The task is to find the pressure at which RuP2 (Pnnm) has a lattice parameter a of 5.0956 Å, to within 0.0040 Å. Calculations with PBEsol, performed in SIESTA 5.4.2, provide the answer. The setup permits calculations at 0, 4, 8 and 12 GPa, and no other values can be chosen.

A first calculation is made at 0 GPa. The result is 5.1203 Å.

Because the current value is too high and pressure usually shortens the lattice parameters, the setting is moved accordingly. The run at 4 GPa gives 5.0947 Å.

The result falls within the tolerance, and the search stops after two runs.

If one interpolates between the runs, the value 5.0956 Å itself corresponds to a setting of about 3.86 GPa.